The band gap of AlGa3B2N6 (Cm) is to reach 2.980 eV within 0.008 eV. The pressure needed is found by calculations with PBEsol in VASP. Calculations can be run at 0, 4, 8 and 12 GPa and at no other settings.

At 0 GPa: 2.859 eV.

Since the first run, at an extreme setting, fell short, the remaining candidates all lie on one side. 4 GPa gives 2.923 eV.

The last two runs, joined by a straight line, put the target near 7.6 GPa. At 8 GPa, the closest setting available: 2.977 eV.

Done: 8 GPa, 2.977 eV, after three runs.